**Screening crystals of space group P4/mmm by band gap**

Among 13 crystals of space group P4/mmm, the aim is one with a band gap of 2.1 eV, within 0.1 eV. Candidates are calculated one after another with PBE in CP2K 2026.2. Before these calculations, the structures were relaxed with r2SCAN, a different method. The mean atomic mass of each candidate is already known and is listed below.

```
candidate	mean atomic mass (u)
SrCaTi2O6	31.94
MgZrAl2O6	26.55
TiNbPb2O6	65.12
Ga2CuIr	98.80
Y2ScAlO6	34.57
Ba2ZrPbO6	66.91
Ca2ScNbO6	31.40
NaLaSn2O6	49.53
CeGa6Pd	83.11
ZrNbPb2O6	69.45
HfNbPb2O6	78.18
BaHf2SnO6	70.90
Sr2TiNbO6	41.20
```

For crystals of space group P4/mmm, earlier results show a smaller band gap mostly in those with a higher mean atomic mass. The search follows this. The search begins with Ba2ZrPbO6, whose band gap is 0.5 eV. Too low. I moved to a lower mean atomic mass with SrCaTi2O6 (31.94 u), which gives 1.8 eV. Below the target. MgZrAl2O6 has a lower mean atomic mass, 26.55 u, and gives 2.0 eV. That meets the target of 2.1 eV, and the search stops after three runs.